A worked example: the density of GeSn3Pb4 (P2) as a function of the strain along [001] under uniaxial stress

Using PBEsol in GPAW, we will search for the strain along [001] under uniaxial stress at which the density of GeSn3Pb4 (P2) comes to 7.204 g/cm³, allowing a deviation of 0.004 g/cm³. For this question, the allowed settings are -2, -1, 0, +1 and +2 %. A run at any other setting is not possible.

As a first run, we take -2 %. This gives 7.287 g/cm³. So far the value is too high. Since stretching a crystal usually lowers its density, the next setting should lie on the side this points to, so we try -1 %. It gives 7.268 g/cm³.

A straight line through the last two runs reaches the target at about +2.4 %. The nearest available setting is +2 %, which gives 7.207 g/cm³. That is within the tolerance of the target, so the search is finished.

Here is a summary of all the runs, arranged in the order in which they were performed.

```
strain (%)  density (g/cm³)
-2                    7.287
-1                    7.268
2                     7.207
```